Screening of crystals that contain carbon for minimum direct gap

The aim is to find, among 9 crystals that contain carbon, one with a minimum direct gap of 8.675 eV to within 0.200 eV. Candidates are calculated one after another using r2SCAN+D3(BJ) in VASP 6.6.1. The calculations start from structures previously relaxed with PBE.

Listed below is the mean atomic mass of each candidate, known before the search.

```
candidate	structure	mean atomic mass (u)
K2CO3	C2/c	23.03
CO2	I-4m2	14.67
SiPbC2	R3m	64.83
SrLi4TeC	R3m	36.43
Ca2SiCO6	R32	21.62
CaCO3	Pnma	20.02
Al2TeC	R3m	48.39
Si2C3	I-4m2	18.44
Al2CS	R3m	24.51
```

Guided by earlier results for crystals that contain carbon, in which a higher mean atomic mass mostly came with a smaller minimum direct gap, the search picks its candidates accordingly.

Calculation begins with SiPbC2, which gives 0.856 eV.

Because the last result is too low, Si2C3 is chosen next for its lower mean atomic mass, 18.44 u. It yields 1.899 eV.

This is too low, so a crystal with a lower mean atomic mass comes next: CO2, whose mean atomic mass is 14.67 u. It gives 8.721 eV.

The result matches the target of 8.675 eV within the tolerance, so this is the crystal that was looked for.